Finding the pressure at which KLiH2S2 (P-4m2) has a given band gap

The task is to find the pressure at which KLiH2S2 (P-4m2) has a band gap of 3.315 eV. A deviation of 0.100 eV is allowed. Each run is a calculation with r2SCAN, done in GPAW. The crystal structures were relaxed beforehand with PBEsol. Only the following settings can be computed: 0, 4, 8, 12 and 16 GPa.

The first run is at 12 GPa. It gives 2.076 eV.

The value is below the target. We do not yet know the direction. A second run at 8 GPa gives 2.627 eV.

Draw a straight line through the last two results. It meets the target near 3.0 GPa. We run at 4 GPa, the closest setting. The result is 3.356 eV.

That is within the tolerance, and no further run is needed.